Using PBE in ABINIT 10.8.3, we determine the pressure at which Li4BrCl3 (R-3m) attains a lattice parameter a of 3.579 Å, to within 0.010 Å. We compute this quantity only at 0, 2, 4 and 8 GPa.

At 0 GPa, the calculation yields 3.713 Å. Because pressure usually shortens the lattice parameters and the present value is too high, we choose 4 GPa as the next setting. It gives 3.586 Å. With this value inside the tolerance around the target of 3.579 Å, the search concludes.